**Which of the crystals of space group R-3m has the wanted effective electron mass**

The question here is which of 9 crystals of space group R-3m has an effective electron mass of 0.266 mₑ, within 0.010 mₑ. The effective electron mass is calculated with PBEsol in GPAW, one candidate at a time.

Earlier calculations provide the minimum direct gap for all candidates. They are collected here.

```
candidate  minimum direct gap (eV)
Ba2PCl                       1.025
LiPt2S3                      0.786
Ba2PBr                       1.081
CsLaTe2                      1.934
BaBeTe2                      0.926
SrPbF4                       4.850
Li2HCl                       3.882
NaTlO2                       0.788
Ba2PI                        1.117
```

For crystals of space group R-3m, earlier results suggest that a larger minimum direct gap usually comes with a larger effective electron mass, and the search follows this. First we calculate NaTlO2, which gives 0.230 mₑ. Too low. Moving to a larger minimum direct gap, the search takes Ba2PI, at 1.117 eV, which returns 0.428 mₑ. Since the result exceeds the target, the next choice is BaBeTe2, whose minimum direct gap of 0.926 eV is smaller. It yields 0.368 mₑ. The search ends here without a match. Judging by the results so far and the rule that guided the search, the crystal we are looking for should have a minimum direct gap between 0.788 eV and 0.926 eV, but none of the candidates not yet computed falls in that range. The closest result came from NaTlO2, at 0.230 mₑ.